At which pressure does the band gap of K2NaBiF6 (P4/mmm) come to 3.083 eV, within 0.008 eV? This was determined from PBEsol calculations in GPAW. Only the settings 0, 1.5, 3 and 6 GPa are accessible in the present set of runs.

We started at 0 GPa, which gives 3.239 eV.
1.5 GPa was tried next, because the first run, made at the end of the range of settings, gave a value that was too high and left candidates on one side only. It gave 3.195 eV.
The linear estimate from the last two runs is about 5.3 GPa. Choosing the nearest setting, 6 GPa, gives 3.079 eV.
No further settings were tried, as this value falls within the tolerance. The search thus required three runs.